At what biaxial strain in the (11-20) plane does the mean nearest-neighbour distance of Sn (P6_3/mmc) reach 2.8410 Å within 0.0010 Å? Runs with vdW-DF-cx in SIESTA settle this. Calculations are available only at -0.8, 0, +0.8 and +1.6 %, so the answer must be chosen from these settings.

In the first run, at 0 %, the value obtained is 2.8527 Å. The value so far is too high. Since stretching a crystal usually moves its atoms apart, the next run uses -0.8 %, which gives 2.8406 Å. This meets the target of 2.8410 Å within the tolerance, and no further runs are needed.